Search among crystals that contain barium for a set maximum zone-centre phonon frequency without LO shift

Task: find which of 11 crystals that contain barium has a maximum zone-centre phonon frequency without LO shift of 162 cm⁻¹, within 30 cm⁻¹. The maximum zone-centre phonon frequency without LO shift is calculated for one candidate at a time, with MACE-MPA-0+D3(BJ) in MACE. The table lists the volume per atom for each candidate, from earlier calculations.

```
candidate	structure	volume per atom (Å³)
BaSrSeO	P4/mmm	26.74
BaTiAl2O6	I-42m	10.77
BaHf2PbO6	Pmm2	14.52
Ba2Ca2BiAsS	I4mm	33.41
BaYbPCl	R3m	29.42
Ba2CaTi3O9	Cmmm	12.42
BaCu4PbO4	I-4m2	15.67
Ba2LaRuO6	P-1	15.83
Cs2BaPbI6	P4/mmm	55.02
BaCaHfTiO6	F-43m	13.14
BaSrP4O12	P2/m	11.31
```

Guide for the choice: among crystals that contain barium, a larger volume per atom has mostly come with a lower maximum zone-centre phonon frequency without LO shift in earlier results.

Start: Ba2CaTi3O9, with a maximum zone-centre phonon frequency without LO shift of 790 cm⁻¹. Too high, so we look for a larger volume per atom. Cs2BaPbI6 has 55.02 Å³. It gives 150 cm⁻¹. This is the crystal in question, and the search is done.